To find a crystal with a minimum direct gap of 2.53 eV (tolerance 0.30 eV) among 12 crystals that contain boron, we calculated candidates individually with PBEsol in the unnamed plane-wave code. As a starting point, the following table gives the shortest interatomic distance of each candidate from earlier calculations.

```
candidate    structure  shortest distance (Å)
MgB2C2            Pnnm                  1.572
Al3BC         P6_3/mmc                  2.004
B6P               R-3m                  1.733
BN            wurtzite                  1.559
BiB        zinc blende                  2.363
BN            P4_2/mnm                  1.533
CsBH4            F-43m                  1.235
BN         zinc blende                  1.561
BAs           P4_2/mnm                  2.045
B2O3            Cmc2_1                  1.381
B4C                 Cm                  1.432
B6As              R-3m                  1.726
```

For crystals that contain boron, earlier results indicate that the minimum direct gap is mostly smaller where the shortest interatomic distance is larger. This served as a guide in the search. Starting with Al3BC, we obtain a minimum direct gap of 1.61 eV. Being too low, the value calls for a smaller shortest interatomic distance. For B6P, with 1.733 Å, the result is 2.42 eV. With this result within the tolerance, the crystal meets the target of 2.53 eV, and no further candidates were examined.